Using r2SCAN in VASP, we search for the pressure at which the volume per atom of AlGaIn2P4 (R3m) equals 22.432 Å³ to within 0.040 Å³. In answering this, we are restricted to the settings at which a run can be made, namely 0, 1, 2 and 3 GPa.

Our first run is made at 1 GPa and returns 22.690 Å³.

To correct a value that is too high, we use the fact that pressure lowers the volume per atom. It points to 2 GPa as the next setting, for which we find 22.420 Å³.

Since this is within the tolerance of the target, the search ends at this point.